To find the share of C replaced by S at which TiTa3C4 (C2/m) has a lattice parameter c of 5.6411 Å (within 0.0100 Å), I did a series of PBEsol runs with VASP. Bear in mind that the only settings available for runs are 0, 6.25, 12.5 and 25 %.

At 12.5 %, the starting point, the result was 5.4945 Å. Since the result is below the target and one run says nothing about the direction, I ran a second calculation at 0 %, which came to 5.4012 Å.

A linear estimate from the last two points puts the target at roughly 32.1 %, so the next run was at 25 %, the closest available setting, giving 5.6370 Å. That falls within the tolerance, so no further runs were needed.